At what biaxial strain in its plane is the film height of CaPb3I8 (single layer) equal to 3.62 Å, within 0.01 Å? We answer with r2SCAN+rVV10 runs in the unnamed code. Only the settings 0, +0.75, +1.5 and +3 % can be used for runs.

A first run at 0 % yields 3.78 Å.

Since the first run sat at the end of the range and came out too high, the search can move in one direction only. Step: +0.75 %, giving 3.74 Å.

By a straight line through the last two runs, the target lies at about +3.00 %. Running +3 %, the closest available, yields 3.62 Å.

Close enough to 3.62 Å, within the tolerance. Done.

The complete sequence of runs is given in the table that follows.

```
strain (%)	height (Å)
0	3.78
0.75	3.74
3	3.62
```